In this example we wanted to know at which pressure the minimum direct gap of Al2GaN3 (C222) reached 3.92 eV, within 0.01 eV. We answered this with r2SCAN calculations in VASP 6.6.1. We restricted ourselves to 0, 2.5, 5 and 7.5 GPa, because no calculations could be carried out at any other setting.

The first run, at 0 GPa, gave 3.83 eV. We had started at one end of the range, and the result there was already too low. Because no setting lay further out on that side, the search could only continue in the other direction. The next run used 5 GPa and returned 4.02 eV. From the last two points, a straight line gave about 2.4 GPa for the target. The nearest available setting was 2.5 GPa. It gave 3.92 eV. That was close enough, and the search ended here.